Finding a crystal with a given longitudinal speed of sound among crystals of four elements

Task: among 12 crystals of four elements, find one whose longitudinal speed of sound is 3.6 km/s, within 0.1 km/s. Candidates are computed one after another. We use r2SCAN in the unnamed plane-wave code.

The mean nearest-neighbour distances below are taken from earlier calculations, one per candidate.

```
candidate           mean nearest-neighbour distance (Å)
ZnBeTeSe (P3m1)                                  2.3464
Sr4GeSnO8 (C2/m)                                 2.0900
V2Mo2Si7Ge (Cm)                                  2.5694
Ca2ScBiO6 (R-3)                                  2.1341
K4CdAsP (R3m)                                    2.9476
FeCu3Se2S2 (P-42m)                               2.3082
InCuSeS (Pm)                                     2.3787
CdCu2SiTe4 (Aem2)                                2.5709
Th2SiGeO8 (I-4m2)                                1.8088
Ba2GaOsO6 (Fm-3m)                                2.1568
ScGaCu2O4 (P-3m1)                                1.8879
La4Zr3HfO14 (R-3m)                               2.1644
```

We limit the rule to crystals of four elements. For these, earlier results show that a larger mean nearest-neighbour distance mostly means a lower longitudinal speed of sound. The next candidate is chosen accordingly.

We start with Th2SiGeO8. The result is 6.0 km/s. The result lies above the target. So we move to a larger mean nearest-neighbour distance. FeCu3Se2S2, with 2.3082 Å, gives 3.7 km/s. That is the crystal we wanted. The search took two runs.